A formation energy of −2.5902 eV/atom, within 0.0500 eV/atom, is sought among 8 crystals of space group P2/m, calculating the candidates one by one with PBEsol in GPAW. The table below lists the mean nearest-neighbour distance of every candidate, taken from earlier calculations.

\begin{tabular}{lr}
\hline
candidate & mean nearest-neighbour distance (Å) \\
\hline
MnFeNiPt & 2.561 \\
ZrSi2GeO8 & 1.837 \\
LiGaSeS & 2.549 \\
ZrTa2Mo3C6 & 2.176 \\
Bi4P4Te3S3 & 2.562 \\
FeCoNiPt & 2.546 \\
KSc2AgTe4 & 2.943 \\
NaMgHCl2 & 2.352 \\
\hline
\end{tabular}

In crystals of space group P2/m, as earlier results show, the formation energy mostly rises with the mean nearest-neighbour distance, being higher where the mean nearest-neighbour distance is larger, and the choice follows this.

1. The search starts with Bi4P4Te3S3, which gives 0.0768 eV/atom.
2. Since the result lies above the target, the next candidate should have a smaller mean nearest-neighbour distance. The choice is ZrSi2GeO8 (1.837 Å), giving −2.5581 eV/atom.

With this value inside the tolerance, the search is complete after two runs.